Among 12 crystals of space group P4_2/mnm, one with a band gap of 2.99 eV, within 0.20 eV, is sought. Candidates are calculated one at a time with r2SCAN in the unnamed plane-wave code.

The formation energy of each candidate is known from earlier calculations:

| candidate | formation energy (eV/atom) |
|---|---|
| FeF2 | -2.3696 |
| Ti2Sn3O10 | -2.4278 |
| In2MoO6 | -1.8933 |
| HfO2 | -3.7610 |
| Ga2MoO6 | -2.0110 |
| NbNi4P2 | -0.6608 |
| MnF2 | -2.9083 |
| TiO2 | -3.3176 |
| ZrO2 | -3.6855 |
| AlP | -0.6761 |
| V8N | -0.3881 |
| AlN | -1.6013 |

Among crystals of space group P4_2/mnm, those with a higher formation energy have mostly had a smaller band gap in earlier results, and the choice of candidates follows this.

1. For Ti2Sn3O10, the first candidate, the band gap is 2.26 eV.
2. The result is too low, so MnF2 follows, with a lower formation energy of -2.9083 eV/atom. It yields 3.00 eV.

The result is within the tolerance, and this crystal is the one sought.